La2O3 (P-3m1): matching a target mean nearest-neighbour distance through the biaxial strain in the (0001) plane

Our goal was a mean nearest-neighbour distance of 2.4625 Å, within 0.0020 Å, for La2O3 (P-3m1). The question was which biaxial strain in the (0001) plane gave this, and we found out by calculation with PBE+D3(BJ) in CP2K. We could only run calculations at 0, +0.75, +1.5 and +2.25 %, so we limited the search to these settings.

As a starting point we chose 0 %. The result was 2.4398 Å. At this point the value was too low. We knew that stretching a crystal usually moves its atoms apart, so we chose +0.75 % as the next setting, on the side that this pointed to. It gave 2.4512 Å. From the last two points, a straight line gave about +1.49 % for the target. The nearest available setting was +1.5 %. It gave 2.4629 Å. This was within the tolerance, so the search stopped here.